# Looking among crystals that contain tin for a set mean nearest-neighbour distance

A mean nearest-neighbour distance of 2.567 Å, to within 0.040 Å, is wanted from among 11 crystals that contain tin. The mean nearest-neighbour distance is worked out in VASP 6.6.1 with PBE, one crystal at a time.

The table lists the mean atomic mass of each candidate, which is already known.

```
candidate            mean atomic mass (u)
Ba3TaSn2O9 (P4/mmm)                 64.96
BaSrTiSnO6 (I-4)                    48.75
In2GeSnO7 (Cm)                      48.45
Si9Sn (Cm)                          37.15
Zn2SnO3 (P3m1)                      49.58
Ni3Cu3Sn2 (Pm)                      75.52
SnPbSe2 (P4/mmm)                   120.96
GeSnO4 (Cmmm)                       42.56
Sn7Se5S2 (R-3m)                     92.14
VSi4SnC4 (Imm2)                     33.00
VSiSnC (P3m1)                       52.44
```

In earlier results for crystals that contain tin, the mean nearest-neighbour distance was mostly larger where the mean atomic mass was higher. This rule, limited to crystals that contain tin, informs the selection.

For Si9Sn, the first candidate, the mean nearest-neighbour distance is 2.385 Å.

That is too low, so next comes a crystal with a higher mean atomic mass: BaSrTiSnO6, at 48.75 u. It gives 2.154 Å.

Against the rule of thumb, BaSrTiSnO6 ends up further from the target. Clearly mean atomic mass is not the only factor. The search goes on. Since the value is too low, Ba3TaSn2O9 is chosen for its higher mean atomic mass of 64.96 u. Its result is 2.238 Å.

Since the value is too low, Sn7Se5S2 is chosen for its higher mean atomic mass of 92.14 u. Its result is 2.988 Å.

Linear estimate from the last two results: a mean atomic mass of about 76.88 u. The closest remaining candidate is Ni3Cu3Sn2, at 75.52 u. It gives 2.586 Å.

This is the crystal in question, and the search ends.